In this example, the question is which of 13 crystals that contain ruthenium has a maximum zone-centre phonon frequency without LO shift of 397.7 cm⁻¹, within 10.0 cm⁻¹. We calculate the maximum zone-centre phonon frequency without LO shift for one candidate at a time, using PET-OMat-S in UPET 0.3.1.

Earlier calculations give the mean nearest-neighbour distance of each candidate, listed in the table below.

| candidate | structure | mean nearest-neighbour distance (Å) |
|---|---|---|
| BaSrRu2O6 | Fm-3m | 2.17 |
| AlGaIrRu | P4mm | 2.60 |
| NbCuRhRu | P4mm | 2.64 |
| Co4Ni2Ru | Cm | 2.47 |
| Ni3RuSi8 | Cmmm | 2.36 |
| TaRu3 | Cu3Au type | 2.76 |
| RhRu11 | Amm2 | 2.65 |
| CoRuWMo | Pmmm | 2.69 |
| LiCd2Ru | Heusler | 2.81 |
| BaRu2Sb2S | P4/mmm | 2.64 |
| Na2CoRuO4 | C2/m | 2.12 |
| Al6CuRuMo | I4mm | 2.53 |
| MnRu2Ge | Heusler | 2.60 |

Earlier results for crystals that contain ruthenium show that those with a larger mean nearest-neighbour distance mostly have a lower maximum zone-centre phonon frequency without LO shift. We can use this to guide the choice.

1. The first candidate is AlGaIrRu, and its maximum zone-centre phonon frequency without LO shift comes out as 342.9 cm⁻¹.
2. This is too low, so a crystal with a smaller mean nearest-neighbour distance is taken next: Al6CuRuMo, with 2.53 Å. It gives 335.6 cm⁻¹.
3. Here Al6CuRuMo breaks the rule of thumb, since its result lies further from the target. This shows that mean nearest-neighbour distance is not everything, so we keep searching. Because the result is too low, we choose Co4Ni2Ru, whose mean nearest-neighbour distance of 2.47 Å is smaller. Its result is 259.2 cm⁻¹.
4. This time the rule of thumb did not hold: Co4Ni2Ru took us further from the target. Clearly the mean nearest-neighbour distance is not the only factor, so we go on. Because the result is too low, we choose BaSrRu2O6, whose mean nearest-neighbour distance of 2.17 Å is smaller. Its result is 618.0 cm⁻¹.
5. From the last two results, a linear estimate points to a mean nearest-neighbour distance of roughly 2.35 Å. We try Ni3RuSi8, whose mean nearest-neighbour distance of 2.36 Å is nearest, and obtain 403.1 cm⁻¹.

That value is close enough to the target of 397.7 cm⁻¹, and this crystal is the one the search was after. It took five runs.